Here we search for the biaxial strain in the (10-10) plane that brings the volume per atom of PtTeSe (P3m1) to 22.620 Å³ within 0.050 Å³, using rev-vdW-DF2 in VASP 6.6.1. Keep in mind that runs are possible only at -3.6, -2.4, -1.2 and 0 %.

We begin with −3.6 %, which gives 21.577 Å³. So far the result is too low. We know that stretching a crystal usually gives it more volume, and this tells us which side to move to. The next setting is −2.4 %, and it gives 21.918 Å³. A straight line through the last two runs reaches the target at about +0.1 %. The nearest setting available is 0 %, and it gives 22.614 Å³. This is close enough to 22.620 Å³, so the search is complete after three runs.

The following table summarises the runs discussed so far, from first to last.

| strain (%) | volume per atom (Å³) |
|---|---|
| −3.6 | 21.577 |
| −2.4 | 21.918 |
| 0 | 22.614 |